Calculations with LDA in SIESTA 5.4.2 are made for one candidate at a time, to find which of 9 crystals that contain tin has a mean nearest-neighbour distance of 2.49 Å within 0.01 Å.

Values of the mean atomic mass are known for all candidates and are summarised below.

```
candidate,mean atomic mass (u)
GeSnSe4 (P2/m),84.54
TiSnS4 (P3m1),49.14
ZrSnS4 (P-4m2),56.36
ZnSnSb2 (I-42d),106.90
SnO2 (C2/m),50.24
ZrSnSeS3 (P3m1),64.18
Re3Sn (Pm-3n),169.34
In2Sn (antifluorite),116.12
Sn2TeSeS2 (Cm),84.69
```

Earlier results for crystals that contain tin indicate that a higher mean atomic mass mostly comes with a larger mean nearest-neighbour distance, and the candidates are chosen with this in mind.

As the first candidate, ZnSnSb2 is calculated, and its mean nearest-neighbour distance comes out as 2.65 Å. The result exceeds the target, and a candidate with a lower mean atomic mass is therefore chosen, namely GeSnSe4 (84.54 u). It yields 2.64 Å. Too high a value is obtained, so the search moves to a lower mean atomic mass. For ZrSnSeS3, with 64.18 u, the result is 2.58 Å. As the value is too high, TiSnS4 is calculated next, its mean atomic mass being lower at 49.14 u. The result is 2.49 Å. A value of 2.49 Å is obtained for TiSnS4, which meets the target. In total, four runs were made.